The ionisation energy is to be calculated with HSE06@PBE in GPAW 26.7.0, one crystal at a time, until one of 9 films with (010) faces is found with a value of 5.801 eV, within 0.070 eV. The structures used here had been relaxed beforehand with a different method, PBEsol.

For each candidate, the table lists the band gap obtained in earlier calculations.

```
candidate        crystal structure                              film  band gap (eV)
Na2Zn2S3(010)               P2_1/c                            10.6 Å          3.462
Al2Ga3As5(010)                  Cm                             6.0 Å          0.853
ZrHfO4(010)                      –            10 Å, O at the surface          5.231
KCSN(010)                        –            13 Å, S at the surface          5.292
Li4SiGeO6(010)                  Cm                             4.7 Å          5.758
Si2Ge2F(010)                     –  13 Å, H-capped, F at the surface          0.907
Ga2InP3(010)                  Imm2                             5.9 Å          0.817
Pb6SeS5(010)                  C2/m                            12.6 Å          1.445
AlGa3As2P2(010)                 Cm                             7.9 Å          1.782
```

The choice of candidates is guided by a trend seen in earlier results for films with (010) faces: where the band gap is larger, the ionisation energy is mostly higher as well. The first run is for Li4SiGeO6(010) and gives 7.227 eV. The value is too high, so the search turns to a smaller band gap: Na2Zn2S3(010), at 3.462 eV, gives 5.781 eV. The deviation is within the tolerance. The crystal sought has therefore been found after two runs.